**Searching crystals of space group P6_3mc for a given bulk modulus**

Question: which of 10 crystals of space group P6_3mc has a bulk modulus of 52.31 GPa, within 5.00 GPa? The bulk modulus is calculated with PET-OMat-S in UPET, one candidate at a time. From earlier calculations, the volume per atom is known for every candidate. It is listed below.

```
candidate  volume per atom (Å³)
Ga2InAs3                 25.767
TaNiGe                   14.605
TiCrAlC                  12.460
Ga2InSb3                 32.237
NbSiC2                   12.504
MoGe2C3                  12.507
Ga2InP3                  22.710
HfTiC2                   14.023
Ge3Pb                    28.662
K6ZnTe4                  40.264
```

Earlier data on crystals of space group P6_3mc help here. Those with a larger volume per atom tend to have a lower bulk modulus. So the volume per atom points to the next candidate.

Start with TiCrAlC. Result: 140.65 GPa. Too high. Next comes a crystal with a larger volume per atom, Ga2InAs3 (25.767 Å³). Result: 54.11 GPa. This is the crystal that was sought.